For In2GeTe4 (single layer), the biaxial strain in its plane is to be found at which the film height comes to 10.23 Å, with a tolerance of 0.02 Å. The runs are done with PBEsol in Quantum ESPRESSO. No settings other than -1.5, -0.75, 0, +0.75 and +1.5 % are accessible for the runs.

First, −0.75 % is tried. This gives 10.36 Å. Too high a value is found, but one run does not show the direction. A second run at −1.5 % gives 10.44 Å. Linear estimation from the last two runs points to about +0.47 %, so +0.75 % is used as the nearest setting. This yields 10.20 Å. The target lies between the results at −0.75 % and +0.75 %, so 0 % is tried next. It gives 10.28 Å. The search ends without a setting inside the tolerance. Of the two neighbouring settings 0 % and +0.75 %, whose results enclose the target of 10.23 Å, the closer one is +0.75 %, at 10.20 Å. Linear interpolation between them places 10.23 Å at about +0.47 %.